Which biaxial strain in the (001) plane gives NiCu2Sn (Amm2) a strain normal to the plane of -2.119 %, within 0.200 %? Calculations with PBEsol, carried out in VASP, settle this. The accessible settings are limited to -2, -1, +1 and +2 %.

Starting at +1 %, the calculation returns -1.092 %.

So far the value is too high. The relevant fact is that a crystal that is stretched in a plane usually gets thinner across it. Accordingly, +2 % is tried next. Its result is -2.061 %.

This meets the target of -2.119 % within the tolerance. Two runs were needed in total.